Using PBE in VASP 6.6.1, we calculate the volume per atom of Ta (bcc) at several values of the share of Ta replaced by Fe until it reaches 18.1 Å³, within 0.4 Å³. Calculations are available only at 0, 25, 50, 75 and 100 %, so the answer has to be chosen from among these settings.

The search opens with a run at 25 %, which gives 16.2 Å³. The result falls short of the target, and one run cannot tell us which way to go. A second run at 75 % gives 12.8 Å³. The last step went the wrong way, so the next run is at 0 %, on the other side. It gives 18.3 Å³. That is close enough to the target, and the search is complete after three runs.

The table below lists every run described above, in the order in which it was carried out.

```
share replaced (%)  volume per atom (Å³)
25                                  16.2
75                                  12.8
0                                   18.3
```